Among 9 films that contain palladium, the search is for a crystal with a density of states near the Fermi level of 0.31 states/eV per atom, allowing 0.03 states/eV per atom. Each candidate's density of states near the Fermi level is computed in turn with r2SCAN in the unnamed code. The following table gives the mean nearest-neighbour distance for every candidate, taken from earlier calculations.

| candidate | crystal structure | film | mean nearest-neighbour distance (Å) |
|---|---|---|---|
| Ni2Pd4Si3(010) | Amm2 | 5.3 Å | 2.32 |
| Ta5Nb3Pd(100) | – | 10 Å, Nb at the surface | 2.71 |
| Co3Pd2PtSeO5(100) | – | 13 Å, Se at the surface | 1.94 |
| PdSe2(001) | Pa-3 | 15.8 Å | 2.45 |
| Pd3Te4S2(10-10) | – | 11 Å, S at the surface | 2.56 |
| Ag2Pd7(10-11) | P-31m | 10.6 Å | 2.71 |
| AgPd3(100) | I4/mmm | 5.8 Å | 2.75 |
| InNiPdSb(100) | Pmn2_1 | 3.6 Å | 2.48 |
| AuPd2Te6(10-10) | P-31m | 12.3 Å | 2.65 |

For films that contain palladium, earlier work suggests a general tendency: where the mean nearest-neighbour distance is larger, the density of states near the Fermi level is mostly higher as well. The search makes use of this.

The search starts with Co3Pd2PtSeO5(100), which gives 0.22 states/eV per atom. With the value below the target, Ni2Pd4Si3(010) is chosen for its larger mean nearest-neighbour distance of 2.32 Å. Its result is 0.30 states/eV per atom. This crystal fulfils the requirement, and no further candidates need to be examined.